Selecting from crystals that contain vanadium by their maximum zone-centre phonon frequencies without LO shift

The target is a maximum zone-centre phonon frequency without LO shift of 966.77 cm⁻¹, with a tolerance of 20.00 cm⁻¹, and the candidates are 16 crystals that contain vanadium. Their maximum zone-centre phonon frequency without LO shift is calculated one by one with MACE-MPA-0 in MACE. The mean nearest-neighbour distance of each candidate, known from earlier calculations, is listed in the table below.

| candidate | structure | mean nearest-neighbour distance (Å) |
|---|---|---|
| VMn2Tl | Heusler | 2.7065 |
| VH | rock salt | 1.9906 |
| VRuN2 | P-6m2 | 2.0848 |
| HfVMn | Imma | 2.6193 |
| Ta2VCN2 | Pm | 2.0584 |
| VPdPt2Si2Ge2 | Pm | 2.4769 |
| TiVN2 | P-3m1 | 2.1012 |
| VC | WC type | 2.1222 |
| ScVPt2 | Amm2 | 2.6783 |
| Na2VBiO6 | R3 | 2.0183 |
| Ta2VSiC2 | I4mm | 2.1922 |
| Zr2HfVO8 | C222 | 2.0224 |
| VMoN2 | P-6m2 | 2.1239 |
| ZrVSiC | P4/mmm | 2.3496 |
| ZrVAl6 | P4/mmm | 2.7517 |
| NbVNi6 | C2/m | 2.5317 |

The choice was guided by a trend seen in earlier results for crystals that contain vanadium, namely that a larger mean nearest-neighbour distance mostly comes with a lower maximum zone-centre phonon frequency without LO shift.

As a starting point, Zr2HfVO8 is calculated, giving a maximum zone-centre phonon frequency without LO shift of 732.15 cm⁻¹. With the result too low, VH is chosen next for its smaller mean nearest-neighbour distance of 1.9906 Å. It gives 953.07 cm⁻¹. Since this lies within the tolerance, the crystal in question is the one sought, and the search stops after two runs.